Among 12 crystals of three elements, I searched for one with an elastic constant C12 within 6.00 GPa of 133.66 GPa, calculating the candidates one at a time with SevenNet-l3i5 in SevenNet.

The table below lists the volume per atom of each candidate, taken from earlier calculations.

\begin{tabular}{lr}
\hline
candidate & volume per atom (Å³) \\
\hline
Co2AuSn (P-6m2) & 17.06 \\
Zr3Ta2C5 (P-6m2) & 12.93 \\
HgPbTe2 (P3m1) & 42.41 \\
Hf2TaC3 (P-3m1) & 12.09 \\
TiAgS2 (R3m) & 17.61 \\
TiAl2Ni (P3m1) & 14.89 \\
AlNi4Si (P-6m2) & 11.23 \\
KYF4 (R-3m) & 16.55 \\
BaMgGe (half-Heusler) & 33.08 \\
MnNi2Sn (Heusler) & 13.83 \\
MgZn2S3 (P3m1) & 21.16 \\
Mo3SiC2 (P6\_3/mmc) & 12.10 \\
\hline
\end{tabular}

I relied on a trend seen in earlier results for crystals of three elements: where the volume per atom is larger, the elastic constant C12 mostly falls.

My first calculation was for Zr3Ta2C5. The result is 177.31 GPa. That is too high, so I turned next to a crystal with a larger volume per atom: TiAgS2, whose volume per atom is 17.61 Å³. It gives 43.12 GPa. A straight line through the last two results puts the target at a volume per atom of about 14.45 Å³. Of the remaining candidates, TiAl2Ni comes nearest, at 14.89 Å³. It gives 98.04 GPa. The linear estimate from the last two results is a volume per atom of about 13.13 Å³. Among the remaining crystals, MnNi2Sn with 13.83 Å³ is nearest, and its result is 136.63 GPa. This crystal is the one I was looking for.